Here we search for the biaxial strain in the (001) plane that gives Ga2HgS4 (Ama2) a volume per atom of 22.2 Å³, within 0.1 Å³. Each run is a calculation with PET-OMAD-S in UPET. The available settings are -1.2, 0, +1.2 and +2.4 %, and runs can only be done at these values.

At 0 %, the first calculation gives 22.4 Å³. The value so far is too high. Since stretching a crystal usually gives it more volume, the next run uses −1.2 %, and it gives 22.1 Å³. So the answer is −1.2 %, where the value is 22.1 Å³. That took two runs in all. For exactly 22.2 Å³, interpolation between the runs gives a setting of about −0.80 %.